**Screening crystals of four elements for a target formation energy**

The search looks among 16 crystals of four elements for one with a formation energy of -0.74 eV/atom, to within 0.10 eV/atom. Candidates are calculated one after the other with r2SCAN in VASP 6.6.1. The table below lists the mean nearest-neighbour distance of every candidate, taken from earlier calculations.

```
candidate    structure  mean nearest-neighbour distance (Å)
TaSi2Ge2C           Cm                                2.090
GaIn4Sb4As        R-3m                                2.920
ZrNbV2Si4         Pmm2                                2.515
YHf2TaO8           I-4                                1.997
TiTaAl5W        P4/mmm                                2.765
BaSrZr2O6         Cmmm                                2.228
AlGaTeS2          Pmm2                                2.344
In4NiAg6Au          Cm                                2.834
Zn2Al3GaO8        R-3m                                1.925
Li4Al3GaO8          P1                                1.819
Zn3Cd2SeS4          Cm                                2.388
Zn5TeSe2S2       I-4m2                                2.425
LaLuTi2O6        I-42m                                2.076
Mg5Zn3Se4S4         Cm                                2.439
AlGa2InP4           Cm                                2.383
Cs2ZrZn3F12       R-3m                                2.112
```

For crystals of four elements, earlier results suggest that the formation energy is mostly higher where the mean nearest-neighbour distance is larger. The choice of candidates follows this trend.

1. The first candidate is AlGaTeS2, with a formation energy of -0.87 eV/atom.
2. That is too low, so a crystal with a larger mean nearest-neighbour distance comes next: Zn3Cd2SeS4, whose mean nearest-neighbour distance is 2.388 Å. It gives -0.87 eV/atom.
3. Since the value is too low, the search turns to a larger mean nearest-neighbour distance, choosing Zn5TeSe2S2 (2.425 Å). It gives -0.81 eV/atom.

With this result the target is met, and the search among the crystals is complete.